The search asks which of 10 crystals that contain tin has a mean nearest-neighbour distance of 2.69 Å, within 0.04 Å. The mean nearest-neighbour distance is calculated with MACE-MPA-0 in MACE, one candidate at a time. The following table lists the candidates together with their mean atomic masses, which were available beforehand.

| candidate | structure | mean atomic mass (u) |
|---|---|---|
| Mg2TiSn3O10 | Cm | 38 |
| LiPdSn2 | Heusler | 88 |
| NiCuPdSn | Pmn2_1 | 87 |
| KLaZrSnO6 | I-4 | 48 |
| Si2SnC | Pmn2_1 | 47 |
| NiAuSn6Bi2 | C2 | 139 |
| ZrGe3Sn2O9 | Cmmm | 46 |
| Ag5Sn | R32 | 110 |
| Ge2SnN4 | I-42d | 46 |
| TiSiGeSnO8 | P1 | 33 |

For crystals that contain tin, earlier results show that the mean atomic mass and the mean nearest-neighbour distance mostly rise together, with a higher mean atomic mass usually meaning a larger mean nearest-neighbour distance. This pattern guided which candidates were tried.

1. The first candidate is LiPdSn2, which gives 2.95 Å.
2. Since the value lies above the target, the search moves to a lower mean atomic mass and takes NiCuPdSn (87 u), which yields 2.67 Å.

With this the search ended, since this crystal meets the target of 2.69 Å, after two runs in total.